Here we search for the biaxial strain in the (001) plane that gives CdTe (zinc blende) a volume per atom of 36.528 Å³, within 0.020 Å³. Each run is a calculation with PBE in ABINIT. The available settings are 0, +0.5, +1 and +1.5 %, and runs can only be done at these values.

The first run, at 0 %, gives 36.286 Å³.

The current result is too low. We can use what we know, namely that stretching a crystal usually gives it more volume, to pick +1 % as the next setting. It gives 36.534 Å³.

That is close enough to the target of 36.528 Å³, so the search stops here after two runs.